We look for a crystal with a band gap of 2.06 eV, allowing 0.08 eV, among 10 crystals that contain scandium. One candidate at a time is calculated with MS2 in GPAW. The following table collects the mean nearest-neighbour distance of the candidates from earlier calculations.

| candidate | mean nearest-neighbour distance (Å) |
|---|---|
| ScRhSe (half-Heusler) | 2.62 |
| ScHF2 (P4/mmm) | 1.98 |
| ScRhS (half-Heusler) | 2.56 |
| ScN (rock salt) | 2.25 |
| ScNi2Sn (Heusler) | 2.68 |
| ScGaN2 (P3m1) | 2.01 |
| ScAlPd2 (Heusler) | 2.74 |
| ScInN2 (P3m1) | 2.12 |
| ScN (P6_3/mmc) | 2.15 |
| ScAg (CsCl type) | 2.95 |

Earlier data on crystals that contain scandium show a tendency that helps here. Those with a larger mean nearest-neighbour distance mostly have a smaller band gap, and the next candidate is chosen accordingly.

We begin with ScRhS. Its band gap comes out as 0.00 eV.

The value is too low. A smaller mean nearest-neighbour distance should help, so ScGaN2 (2.01 Å) is next. Its result is 2.10 eV.

That is within the tolerance of the target, and this crystal is the one we wanted.